Crystals of space group Pm that contain germanium screened for a given density

The task was to find which of 9 crystals of space group Pm that contain germanium had a density of 9.0 g/cm³, within 0.2 g/cm³. The density was calculated with PBE in the unnamed code for one candidate at a time.

Before the search, the mean atomic mass of every candidate was already known. The values are listed here.

```
candidate,mean atomic mass (u)
Si2GeSn3N8,43
Co2Pd2SiGe,72
Ni3Pt5Si6Ge2,92
Pt3IrSi3Ge,117
Si4GeSnC2,41
Si2Ge3SnN8,36
Ti3PtSi3Ge,62
NiRuSiGe,65
ZrSi3Ge2C2,43
```

Among crystals of space group Pm that contain germanium, earlier results indicated that the density was mostly higher where the mean atomic mass was higher. The search was guided by this.

Si2GeSn3N8 was taken first, and its density came out at 5.0 g/cm³.

Because the last result was too low, Co2Pd2SiGe, with a higher mean atomic mass of 72 u, was calculated next and gave 9.1 g/cm³.

That result matched 9.0 g/cm³ within the tolerance, so the search stopped after two runs.